### Finding the biaxial strain in the (100) plane at which PtPb4 (P4/nbm) reaches a wanted volume per atom

Problem: at which biaxial strain in the (100) plane does the volume per atom of PtPb4 (P4/nbm) reach 26.528 Å³, within 0.030 Å³? I answer this with PBEsol calculations in GPAW. Runs are only possible at -2.25, -1.5, -0.75 and 0 %.

My first calculation is at -2.25 %, and the result is 25.945 Å³. So far the value is too low. From physics, stretching a crystal usually gives it more volume. I therefore continue with -1.5 %, and the result is 26.141 Å³.

A straight line through the last two runs reaches the target at about -0.02 %. The nearest available setting is 0 %, which gives 26.512 Å³. This satisfies the tolerance, so no further run is needed.